### Finding the strain along [0001] under uniaxial stress that gives CoNi2Pt2Si4 (P3m1) a wanted volume per atom

The question here concerns CoNi2Pt2Si4 (P3m1): what strain along [0001] under uniaxial stress brings its volume per atom to 14.117 Å³, give or take 0.006 Å³? Calculations with SevenNet-0, carried out in SevenNet, provide the answer. For this question we are restricted to runs at -1, -0.5, 0, +0.5 and +1 %.

The first run, at 0 %, gives 14.083 Å³. The result up to this point is too low. It is known that stretching a crystal usually gives it more volume, so the setting has to be shifted accordingly, and with +1 % the calculation gives 14.147 Å³. If the last two results are joined by a straight line, the target falls at about +0.53 %. The closest setting on offer is +0.5 %, which gives 14.115 Å³. Since this is within the tolerance, no further runs are needed, and the search ends after three runs.